This workflow looks for the share of Pt replaced by Pd that brings the formation energy of PtGe (Pnma) to −0.4797 eV/atom, with a tolerance of 0.0030 eV/atom. The calculations use SevenNet-0 in SevenNet 0.13.0. No run can be made at settings other than 0, 25, 50, 75 and 100 %.

The search starts at 100 %, where the result is −0.4639 eV/atom. With the first run at the edge of the available settings already too high, the search can only continue in one direction. It proceeds to 50 %, where the result is −0.4889 eV/atom. From the last two runs, a linear estimate puts the target at about 68 %. The run is made at 75 %, the nearest available setting, and gives −0.4737 eV/atom. The target of −0.4797 eV/atom lies between the results for 50 % and 75 %, which are neighbouring settings, but neither result is within the tolerance. The closest is 75 %, with −0.4737 eV/atom. A straight line between the two results reaches the target at about 65 %.